Identification of a crystal with a prescribed maximum zone-centre phonon frequency without LO shift among crystals of two elements

Which of 14 crystals of two elements has a maximum zone-centre phonon frequency without LO shift of 296.43 cm⁻¹, within 30.00 cm⁻¹, is examined here with PET-MAD-S 1.6 in UPET 0.3.1, the maximum zone-centre phonon frequency without LO shift being calculated for one candidate at a time. Values of the mean nearest-neighbour distance are available from earlier calculations for all candidates and are collected in the table below.

<table>
<tr><th>candidate</th><th>structure</th><th>mean nearest-neighbour distance (Å)</th></tr>
<tr><td>ZrRu</td><td>CsCl type</td><td>2.832</td></tr>
<tr><td>WGe2</td><td>I4/mmm</td><td>2.675</td></tr>
<tr><td>Hf6Ta</td><td>I4/mmm</td><td>3.063</td></tr>
<tr><td>SnP</td><td>rock salt</td><td>2.775</td></tr>
<tr><td>NiCu</td><td>P4/mmm</td><td>2.484</td></tr>
<tr><td>WMo7</td><td>P2/m</td><td>2.735</td></tr>
<tr><td>Li2O</td><td>Pn-3m</td><td>1.790</td></tr>
<tr><td>LaBi2</td><td>Cmce</td><td>3.212</td></tr>
<tr><td>AlRe3</td><td>Fm-3m</td><td>2.657</td></tr>
<tr><td>LaP</td><td>rock salt</td><td>3.013</td></tr>
<tr><td>Ta3Nb</td><td>P4/mmm</td><td>2.870</td></tr>
<tr><td>SrMg</td><td>CsCl type</td><td>3.651</td></tr>
<tr><td>ZrO2</td><td>rutile</td><td>2.105</td></tr>
<tr><td>ZrSi3</td><td>I4/mmm</td><td>2.667</td></tr>
</table>

Earlier results for crystals of two elements show that those with a larger mean nearest-neighbour distance mostly have a lower maximum zone-centre phonon frequency without LO shift. This trend was used to guide the choice of candidates.

1. The first crystal examined is Li2O, and its maximum zone-centre phonon frequency without LO shift is 770.19 cm⁻¹.
2. This result is too high, so a crystal with a larger mean nearest-neighbour distance is taken next: SnP, with a mean nearest-neighbour distance of 2.775 Å. It gives 68.94 cm⁻¹.
3. From a straight line through the last two points, the target is expected near a mean nearest-neighbour distance of 2.455 Å. Among those remaining, NiCu (2.484 Å) is nearest, and its calculation gives 289.75 cm⁻¹.

This crystal meets the target within the tolerance and is thus the one being looked for.